Matching a wanted substitution energy among niobium-doped crystals

Which of 13 niobium-doped crystals has a substitution energy of -0.52 eV, within 0.10 eV? We calculate the substitution energy for one candidate at a time, with MACE-MPA-0+D3(BJ) in MACE 0.3.16. Earlier calculations supply one number per candidate: its distance to the site's neighbours. The table gives these numbers.

\begin{tabular}{lrrr}
\hline
candidate & crystal structure & defect & mean distance to neighbours (Å) \\
\hline
BaSrZr2O6 & I-42m & Nb-doped, cell of 40 atoms & 2.0383 \\
Mo2SeS3 & P-6m2 & Nb-doped, cell of 36 atoms & 2.5061 \\
Ba2ZrTiO6 & Fm-3m & Nb-doped, cell of 40 atoms & 2.0144 \\
HfO2 & I4\_1/amd & Nb-doped, −0.5\% biaxial strain in the (001) plane, cell of 30 atoms & 2.0242 \\
ZnAl2SiO6 & P-3m1 & Nb-doped, cell of 40 atoms & 2.0989 \\
W2MoS6 & Cm & Nb-doped, cell of 36 atoms & 2.4409 \\
ZrSn2Se2S4 & P3m1 & Nb-doped, cell of 36 atoms & 2.5671 \\
Mo4Se5S3 & P3m1 & Nb-doped, cell of 36 atoms & 2.5168 \\
WSe2 & P6\_3/mmc & Nb-doped, cell of 24 atoms & 2.5749 \\
WMo3S8 & P-6m2 & Nb-doped, cell of 48 atoms & 2.4435 \\
Cs2SnI5Br & I4mm & Nb-doped, cell of 36 atoms & 2.7526 \\
WMoSe2S2 & P-6m2 & Nb-doped, cell of 24 atoms & 2.4566 \\
MoSeS & P-6m2 & Nb-doped, cell of 24 atoms & 2.4562 \\
\hline
\end{tabular}

A rule of thumb guides the next pick. In earlier results for niobium-doped crystals, those with a larger distance to the site's neighbours mostly have a lower substitution energy. We start with Nb-doped W2MoS6. The result is -0.35 eV. Too high. Nb-doped WMoSe2S2 has a larger distance to the site's neighbours, namely 2.4566 Å, so it comes next. It gives -0.39 eV. That is too high. So the next crystal should have a larger distance to the site's neighbours. We pick Nb-doped Mo2SeS3, with 2.5061 Å. It gives -0.41 eV. The result is above the target. We turn to a crystal with a larger distance to the site's neighbours: Nb-doped Mo4Se5S3, at 2.5168 Å. Its result is -0.47 eV. This crystal is the one that was sought, and the search stops.